### Finding the right biaxial strain in the (001) plane for a chosen strain normal to the plane in Ba2TiNbO6 (P4/mmm)

At which biaxial strain in the (001) plane does the strain normal to the plane of Ba2TiNbO6 (P4/mmm) reach -0.64 %, within 0.10 %? Calculations with PET-OMat-S in UPET can answer this. Runs were possible at a fixed set of settings only. These were -2, -1, +1 and +2 %.

At -1 %, the calculation gives 0.71 %. The search tries +2 % next and gets -1.22 %. The reason for this choice is simple. The value was too high, and a crystal that is stretched in a plane usually gets thinner across it. Fitting a straight line to the last two runs gives about +1.1 %. So the next run is at +1 %. It gives -0.65 %. The value is within the tolerance. No further runs are needed.

The following table gathers the runs described above, in the order they were done.

| strain (%) | normal strain (%) |
|---|---|
| -1 | 0.71 |
| 2 | -1.22 |
| 1 | -0.65 |